## Finding the pressure that gives Sb2O5 (P2_1/c) a target lattice parameter b

Runs with SevenNet-0 in SevenNet 0.13.0 are used to find the pressure at which the lattice parameter b of Sb2O5 (P2_1/c) equals 4.8928 Å within 0.0020 Å. Calculations are available only at the following settings: 0, 2.5, 5 and 10 GPa.

Starting at 0 GPa, the run gives 4.9072 Å. So far the result is too high. It is known that pressure usually shortens the lattice parameters. The search therefore continues with 5 GPa and obtains 4.8821 Å. Drawing a straight line through the last two results puts the target near 2.9 GPa. At the nearest setting, 2.5 GPa, the result is 4.8935 Å. With this value inside the tolerance, no further runs are needed.

All runs from this section are collected in the following table in the order they were carried out.

\begin{tabular}{lr}
\hline
pressure (GPa) & b (Å) \\
\hline
0 & 4.9072 \\
5 & 4.8821 \\
2.5 & 4.8935 \\
\hline
\end{tabular}